**Finding the share of Cd replaced by Zn that gives MnCdTe2 (P312) a target formation energy**

Runs with PBE in VASP are to find the share of Cd replaced by Zn at which the formation energy of MnCdTe2 (P312) is -0.1199 eV/atom, within 0.0010 eV/atom. Choice of setting is restricted to 0, 33.3, 66.7 and 100 %.

Start at 0 %, giving -0.1480 eV/atom.

With the first run at an end of the range and its value too low, only one direction is left. Running 66.7 % gives -0.1205 eV/atom.

The target of -0.1199 eV/atom is met within tolerance, so the search stops here.